# Finding the pressure that gives MgZnO2 (P-6m2) a wanted isotopically pure lattice thermal conductivity at 300 K

The task is to find the pressure at which the isotopically pure lattice thermal conductivity at 300 K of MgZnO2 (P-6m2) reaches 28.9 W/(m K), within 0.3 W/(m K). We answer it with PET-OMat-S calculations in UPET. Here the available settings are 0, 1.5, 3 and 4.5 GPa, and results exist for no others.

Starting at 0 GPa, the result is 24.6 W/(m K). We started at one end of the available settings, and the value there is too low. Only the settings on the opposite side can help, so the next run uses 3 GPa and yields 28.7 W/(m K). With this result inside the tolerance, the search is finished.